### Crystals that contain zinc screened for a prescribed formation energy

Among 14 crystals that contain zinc, the one with a formation energy of -0.6088 eV/atom, within 0.0700 eV/atom, is sought. The formation energy is calculated with r2SCAN in VASP for one candidate at a time. The mean nearest-neighbour distance of each candidate, known from earlier calculations, is listed below.

```
candidate,structure,mean nearest-neighbour distance (Å)
Zn2TeSe,P4/mmm,2.77
MgZnCu6,P4/mmm,2.57
Zn2GeO4,I-42d,1.82
Zn6Te5O,P31m,2.36
Zn2BeSe2S,Imm2,2.31
Zn2CdHg3Te6,Cm,2.73
Zn2Sn2As3P,C2,2.45
Zn2PHSe5,P-1,2.09
MgZnSn4O10,Amm2,2.01
KZnBi,P4/nmm,3.09
SrZn2Sb2,P-3m1,2.84
Zn2CdHgTe4,Cm,2.70
MgZn4O5,P3m1,1.97
ZnHg3S4,P6_3mc,2.42
```

Earlier results for crystals that contain zinc show that those with a larger mean nearest-neighbour distance mostly have a higher formation energy. This is used to guide the choice of candidates. As the first candidate, Zn2CdHgTe4 is calculated, and its formation energy comes out as -0.4496 eV/atom. This result is above the target, so a crystal with a smaller mean nearest-neighbour distance is taken next: MgZnCu6, whose mean nearest-neighbour distance is 2.57 Å. It gives -0.0536 eV/atom. The result for MgZnCu6 moved away from the target, contrary to the rule of thumb, which shows that the mean nearest-neighbour distance is not the only factor. The search is continued. A smaller mean nearest-neighbour distance is sought in the next candidate because the last result lies above the target. This leads to Zn2BeSe2S, with 2.31 Å, which gives -0.9038 eV/atom. From the last two results, a linear estimate points to a mean nearest-neighbour distance of roughly 2.40 Å. Among those left, ZnHg3S4 is closest with 2.42 Å. It returns -0.3815 eV/atom. Drawing a straight line through the last two points, the target should sit near a mean nearest-neighbour distance of 2.37 Å. Zn6Te5O is nearest among those left, with 2.36 Å, and comes out at -0.6517 eV/atom. With this result inside the tolerance, the crystal is identified as the one sought, after five runs.